# Tuning the band gap of W4Se3S5 (Cm) by biaxial strain in the (100) plane

Which biaxial strain in the (100) plane gives W4Se3S5 (Cm) a band gap of 0.71 eV, to within 0.01 eV? Calculations with PBE+D3(BJ) in GPAW are used to find out. Consider only 0, +1, +2 and +3 %, since runs at any other setting are not possible here.

A first calculation at +3 % gives 0.55 eV.
At the outermost setting the value is too low. The remaining candidates all lie on one side, and the next is +2 %. This run gives 0.71 eV.
The result is within the tolerance of the target value, so no further run is needed. The search took two runs.